We search 16 films that contain zinc for a work function of 5.586 eV, within 0.100 eV. Candidates are calculated one by one with PBE in VASP.

Earlier calculations give the mean nearest-neighbour distance of each candidate:

| candidate | crystal structure | film | mean nearest-neighbour distance (Å) |
|---|---|---|---|
| YZn4Au(11-20) | P6/mmm | 8.8 Å | 2.700 |
| Mn3Zn3Te4S2(10-10) | – | 11 Å, S at the surface | 2.561 |
| ZnAl4Pd(100) | I422 | 9.3 Å | 2.540 |
| ZnCuSn(110) | Fmmm | 4.5 Å | 2.539 |
| MgZnO2(010) | Cmmm | 3.9 Å | 1.929 |
| Zn3Ag3Au2(111) | – | 10 Å, Zn at the surface | 2.830 |
| MgZn3O4(010) | Amm2 | 4.0 Å | 1.928 |
| ZnCuS2(010) | Pmc2_1 | 13.0 Å | 2.272 |
| ZnAg2SnO4(010) | C2/m | 4.8 Å | 2.009 |
| ZnAuGe2(100) | Pmn2_1 | 8.0 Å | 2.585 |
| Ca2ZnPt(010) | Amm2 | 4.2 Å | 2.702 |
| ZnNi(110) | P4/mmm | 7.7 Å | 2.489 |
| ZnIn2(101) | I4/mcm | 8.7 Å | 2.878 |
| Zn2CuAg(110) | P4/mmm | 6.4 Å | 2.603 |
| La2ZnAu(110) | P4/mmm | 10.7 Å | 3.134 |
| ZnPtSn2(11-20) | P-3m1 | 8.8 Å | 2.678 |

Earlier results for films that contain zinc link the two properties: a larger mean nearest-neighbour distance usually means a smaller work function. We use this to choose. The first candidate is ZnPtSn2(11-20). Its work function comes out as 4.393 eV. The result falls short of the target, so a smaller mean nearest-neighbour distance is needed. ZnAg2SnO4(010) has 2.009 Å and gives 5.154 eV. Since the value is too low, the next candidate has a smaller mean nearest-neighbour distance. That is MgZn3O4(010), with 1.928 Å. Its result is 5.589 eV. The target was 5.586 eV, and this crystal meets it. We stop after three runs.